**Pressure required for a target volume per atom in GePb5C4 (R3m)**

The pressure that brings the volume per atom of GePb5C4 (R3m) to 21.022 Å³ ± 0.070 Å³ is sought, using MACE-MPA-0 in MACE 0.3.16. Calculations can be set up at 0, 1.5, 3 and 6 GPa and at no other settings.

Run 1 is at 1.5 GPa: 20.574 Å³. Pressure lowers the volume per atom. As the value is too low, 0 GPa is the next setting to try. It gives 21.004 Å³. With this result inside the tolerance, the search ends. It took two runs.